## Finding the biaxial strain in the (0001) plane that gives BN (P6_3/mmc) a chosen minimum direct gap

For BN (P6_3/mmc), we look for the biaxial strain in the (0001) plane that gives a minimum direct gap of 3.60 eV, to within 0.01 eV. Each run is an LDA calculation in GPAW 26.7.0. The choice is restricted to -3, -2, -1 and 0 %, since these are the only settings at which a run can be made.

Our first calculation is made at 0 %. It gives 3.37 eV. An extreme setting was used first, and it produced a value below what we want. The search can only go one way from there. The next run, with -2 %, gives 3.53 eV. A straight line through the last two runs reaches the target at about -2.9 %. The nearest setting available is -3 %, which gives 3.60 eV. That is close enough to the target of 3.60 eV, so we stop.